**Finding the strain along [001] under uniaxial stress that gives Sn3Te2Se (I4/mmm) a wanted mean nearest-neighbour distance**

At which strain along [001] under uniaxial stress does the mean nearest-neighbour distance of Sn3Te2Se (I4/mmm) reach 3.079 Å, within 0.001 Å? We answer this with r2SCAN calculations in VASP 6.6.1. The choice is limited to 0, +0.5, +1 and +1.5 %, the only settings at which runs can be made.

The first run, at 0 %, gives 3.067 Å. Because stretching a crystal usually moves its atoms apart, a value that is too low points to +1 %. That run gives 3.079 Å. That is close enough to 3.079 Å, so we stop.